Target: a mean nearest-neighbour distance of 1.9298 Å for Ti2FeRuO6 (R3), within 0.0006 Å. Variable: pressure. Method: PBEsol in the unnamed plane-wave code. For this search, runs are limited to 0, 1.5, 3 and 4.5 GPa.

Starting point: 0 GPa, with a result of 1.9343 Å.

3 GPa is chosen next because the value so far is too high and pressure usually brings the atoms closer together. It gives 1.9266 Å.

The last two runs define a straight line that meets the target at about 1.8 GPa. At 1.5 GPa, the nearest setting available, the result is 1.9302 Å.

The result matches 1.9298 Å within the tolerance. The search ends here.